## Selection of a crystal with a target shear modulus from crystals that contain indium

From a set of 10 crystals that contain indium, a crystal with a shear modulus of 16 GPa, allowing a deviation of 1 GPa, is to be found. Each candidate is calculated individually in SevenNet at the SevenNet-l3i5 level.

Below, each candidate is listed with its formation energy from earlier calculations.

| candidate | structure | formation energy (eV/atom) |
|---|---|---|
| Mg3In2O5F2 | I4/mmm | -1.93 |
| Ga5InSb3As2P | Cm | -0.22 |
| Ga2In3Sb3As2 | R3m | -0.13 |
| Sc2AlIn3N6 | Pm | -0.63 |
| Mg4NbInO8 | I-4 | -2.35 |
| GdGa2InO6 | Cm | -2.08 |
| GaIn4As5 | R3m | -0.24 |
| InRuSn4 | I4/mcm | -0.05 |
| AlGa3In2P6 | P3m1 | -0.37 |
| InAg9SnSb | P4mm | 0.00 |

For crystals that contain indium, it is known from earlier results that a higher formation energy is mostly accompanied by a lower shear modulus. This trend is used to select the next candidate. The search starts with GaIn4As5, which gives 22 GPa. This result is above the target, so a crystal with a higher formation energy is taken next: InAg9SnSb, whose formation energy is 0.00 eV/atom. It gives 11 GPa. Drawing a straight line through the last two points, the target should sit near a formation energy of -0.11 eV/atom. Ga2In3Sb3As2 is nearest among those left, with -0.13 eV/atom, and comes out at 15 GPa. The search ends here, since this crystal reaches the target of 16 GPa within the tolerance after three runs.